## Tuning the in-plane stress of AlCuBrN (I2_12_12_1) by biaxial strain in the (001) plane

We search for the biaxial strain in the (001) plane at which the in-plane stress of AlCuBrN (I2_12_12_1) reaches −1.86 GPa within 0.30 GPa, computing each run with PET-MAD-S 1.6 in UPET. Runs are possible only at -1.6, -0.8, +0.8 and +1.6 %, and the search therefore stays within this set.

At −1.6 %, the first calculation yields −3.42 GPa. The current value is too low. Since more stretching needs more tensile stress, the search moves to −0.8 %, which gives −1.65 GPa.

The result meets the target of −1.86 GPa within the tolerance, so the search stops here. The runs bracket −1.86 GPa, and interpolation places it at approximately −0.895 %.